The question here is at which biaxial strain in the (0001) plane the mean nearest-neighbour distance of Si3Ge3N8 (R3) reaches 1.7461 Å, within 0.0010 Å. Calculations with LDA in GPAW 26.7.0 are used to answer it. Calculations are available only at the following settings: -1.6, -0.8, 0, +0.8 and +1.6 %.

The first run, at 0 %, gives 1.7587 Å. The value so far is too high. Since stretching a crystal usually moves its atoms apart, the next setting to try is −1.6 %, which gives 1.7457 Å.

That is close enough to the target of 1.7461 Å, and the search stops. An interpolation between the runs places the exact value of 1.7461 Å at roughly −1.551 %.